Here the aim is to adjust the biaxial strain in the (001) plane until the volume per atom of SrRuO3 (I4/mcm) comes within 0.010 Å³ of 12.396 Å³. Each run is a calculation with MACE-MPA-0 in MACE 0.3.16. In the present case, a calculation can be run at -2.4, -1.6, -0.8 and 0 % only.

We begin at 0 % and obtain 12.550 Å³. The current value is too high. From physics we expect the following: stretching a crystal usually gives it more volume. Following this, we continue with -1.6 % and obtain 12.390 Å³. The value agrees with the target of 12.396 Å³ within the tolerance, which concludes the search after two runs.